# Crystals that contain carbon: selection by density

Target: density of 5.5 g/cm³, tolerance 0.4 g/cm³, among 13 crystals that contain carbon. Density is computed per candidate, using PET-MAD-S 1.6 in UPET 0.3.1. Candidates with their known mean atomic mass:

```
candidate,structure,mean atomic mass (u)
Ti2VSiC2,P6_3mc,33.13
Nb3CN2,P-3m1,53.12
Ta5NbC6,P-3m1,89.14
ZrWC,P3m1,95.69
CaAl2C2,P2/m,23.61
Hf6Al2CN,C2/m,115.09
Na4SrCS,P-6m2,31.95
Si7SnC8,P3m1,25.71
Si2Ge5C3,Cm,45.54
Ta5VC6,Pmmm,85.65
HfTiC2,Pmmn,62.59
Ti4VC2N3,R3m,30.85
Zr2Si3Ge3C2,R3m,50.86
```

Earlier results on crystals that contain carbon show a trend: where mean atomic mass is higher, density is mostly higher. Candidates are chosen with this in mind.

1. Run 1, Ta5VC6: 13.2 g/cm³.
2. This is too high, so a crystal with a lower mean atomic mass comes next: Si7SnC8, whose mean atomic mass is 25.71 u. It gives 3.9 g/cm³.
3. Straight-line estimate for mean atomic mass: 36.02 u. Of the remaining crystals, Ti2VSiC2 (33.13 u) comes closest. Result 4.8 g/cm³.
4. A straight line through the last two results puts the target at a mean atomic mass of about 38.90 u. Closest remaining: Si2Ge5C3 (45.54 u), giving 5.3 g/cm³.

This crystal meets the target within tolerance. The search stops here.